Among 11 crystals that contain titanium, a crystal with a transverse speed of sound of 5.1 km/s, within 0.1 km/s, is sought. Candidates are calculated one after the other with SevenNet-l3i5 in SevenNet.

The following table lists the volume per atom of the candidates, taken from earlier calculations.

| candidate | volume per atom (Å³) |
|---|---|
| BaSrTiSnO6 (Pmm2) | 13.63 |
| ZrTiMn2O6 (R3) | 11.98 |
| Ti2NbCN2 (I4mm) | 10.28 |
| Zr4Ti4ZnAg3 (I4mm) | 19.14 |
| TiVN2 (P4/mmm) | 9.28 |
| TiVCN (P4/mmm) | 9.36 |
| Sr2TiGeO6 (Fm-3m) | 11.82 |
| Ti4CrN5 (I4/m) | 9.48 |
| La3TiO6 (P-62m) | 20.54 |
| ScHfTiCuO6 (R3) | 11.76 |
| Ti3VCN3 (P4mm) | 9.58 |

For crystals that contain titanium, it is known from earlier results that a larger volume per atom mostly goes with a lower transverse speed of sound. Candidates are chosen with this in mind.

A first calculation was made for La3TiO6, giving 1.9 km/s. Since the result was too low, Ti3VCN3 was chosen next for its smaller volume per atom of 9.58 Å³. A value of 5.2 km/s was obtained. Since this crystal meets the target, it is taken as the result of the search, which required two runs.